## Matching a wanted density within a set of crystals of two elements

The question is which of 15 crystals of two elements has a density of 5.12 g/cm³, within 0.30 g/cm³. We calculate the density one candidate at a time, with PW91 in VASP. The following table shows the mean atomic mass, which is known for every candidate.

```
candidate,mean atomic mass (u)
FePd (P4/mmm),81.13
In2Pt (antifluorite),141.57
VN (zinc blende),32.47
NaBi (P4/mmm),115.98
BeTe (zinc blende),68.31
NaBr (rock salt),51.45
TaGe (zinc blende),126.79
HfC (rock salt),95.25
TiAg (P-3m1),77.87
CuCl (wurtzite),49.50
NbMo (R-3m),94.43
SrF2 (fluorite),41.87
AlN (zinc blende),20.49
Na2F (CdI2 type),21.66
CuCl (zinc blende),49.50
```

In earlier results for crystals of two elements, the mean atomic mass and the density mostly rise together: a higher mean atomic mass tends to come with a higher density. This informs which candidate we take. First we calculate CuCl (wurtzite) and obtain 4.13 g/cm³. The value falls short, so we go to BeTe, whose mean atomic mass of 68.31 u is higher. We obtain 4.98 g/cm³. This crystal satisfies the requirement, and we can stop after two runs.